For Cu3AgBr4 (P-43m), the aim is an in-plane stress of -0.28 GPa, within 0.05 GPa, and the quantity to be varied is the biaxial strain in the (001) plane. The calculations were carried out at the PBE level in VASP. Calculations are, however, available only at -2, -1, +1 and +2 %, so the answer must be drawn from these settings alone.

At +2 %, the calculation yields 0.52 GPa. It is known that more stretching needs more tensile stress. As the result obtained so far is too high, the search moves accordingly to -1 %, where the value is -0.27 GPa. This falls within the tolerance, and the search concludes after two runs.